The aim is to find, among 13 crystals of 5 elements, a crystal whose formation energy is -2.29 eV/atom to within 0.09 eV/atom. Candidates were calculated one after another using PBEsol in Quantum ESPRESSO.

The known mean atomic masses of the candidates are as follows.

```
candidate,mean atomic mass (u)
Ti2V2Mn2FeCo (P4mm),52.78
Li2MgSiSe3S (Cm),41.91
RbKInCuCl6 (R-3m),51.56
BaSrHfTiO6 (I-4),54.73
KZrTiSnO6 (Cm),39.29
ZnGa2In2CdO8 (Pm),48.20
Mg8Hg4Te7Se4S (P3m1),93.25
Ni3PdPt2SiGe2 (Pm),94.00
BaTiSnPbO6 (I-4),60.71
ScAl4Ga2InO12 (Pm),29.96
Zr2Ta2PC2N (P4/mmm),76.67
Sc2TaNbFe2Ru2 (Pma2),84.70
AgAuHg2Te2I2 (Pmc2_1),151.88
```

Among crystals of 5 elements, a higher mean atomic mass has in earlier results mostly gone together with a higher formation energy, and the search makes use of this. Starting with Zr2Ta2PC2N, the result is -0.83 eV/atom. To lower the result, a candidate with a lower mean atomic mass is needed. ScAl4Ga2InO12, at 29.96 u, gives -2.60 eV/atom. Linear estimate from the last two results: a mean atomic mass of about 38.14 u. The closest remaining candidate is KZrTiSnO6, at 39.29 u. It gives -2.37 eV/atom. This is the crystal that was looked for, and the search concludes after three runs.